### Identifying a crystal with the target transverse speed of sound among crystals that contain strontium

We search 10 crystals that contain strontium for a transverse speed of sound of 2.918 km/s, within 0.040 km/s, with one PET-OMAD-S+D3(BJ) calculation in UPET per candidate. Earlier calculations give the following values of volume per atom for the candidates.

| candidate | volume per atom (Å³) |
|---|---|
| BaSrZnMoO6 (F-43m) | 12.50 |
| SrCl2 (fluorite) | 26.50 |
| Sr4SeS3 (Pm-3m) | 26.36 |
| Sr4Se3S (Pm-3m) | 27.85 |
| SrSnO3 (cubic perovskite) | 13.12 |
| Na4SrCaV8O24 (P422) | 13.73 |
| SrCaPBr (P4/mmm) | 26.03 |
| SrCaAsBr (P4/mmm) | 27.04 |
| SrSe (rock salt) | 28.53 |
| NaSrIn3P4 (P-43m) | 26.27 |

Earlier results for crystals that contain strontium show that those with a larger volume per atom mostly have a lower transverse speed of sound, which guides the choice.

1. The first candidate, BaSrZnMoO6, gives 3.254 km/s.
2. Being too high, the result calls for a larger volume per atom. SrSnO3, with 13.12 Å³, gives 3.860 km/s.
3. Contrary to the rule of thumb, the result moved away from the target with SrSnO3. Factors other than the volume per atom play a role, and we go on. Being too high, the result calls for a larger volume per atom. SrCaPBr, with 26.03 Å³, gives 2.802 km/s.
4. Since the result is too low, we turn to a smaller volume per atom and take Na4SrCaV8O24 (13.73 Å³). It gives 2.912 km/s.

The search therefore ends here, with this crystal as the one sought.